RuO4 (C2/c): band gap against pressure

Which pressure brings the band gap of RuO4 (C2/c) to 2.03 eV? We accept results within 0.01 eV. Each run is done with GPAW 26.7.0 at the LDA level. The geometries come from an earlier relaxation with r2SCAN+D3(BJ). The list of possible settings is fixed: 0, 2, 4 and 6 GPa. Runs at other settings are not possible.

We start at 4 GPa. The result is 2.11 eV.

We are above the target. With one point the direction is unclear, so the next run is at 2 GPa. It yields 2.20 eV.

A straight line through the last two runs reaches the target at about 5.8 GPa. The nearest available setting is 6 GPa, which gives 2.04 eV.

This matches 2.03 eV within the tolerance. No further runs are needed.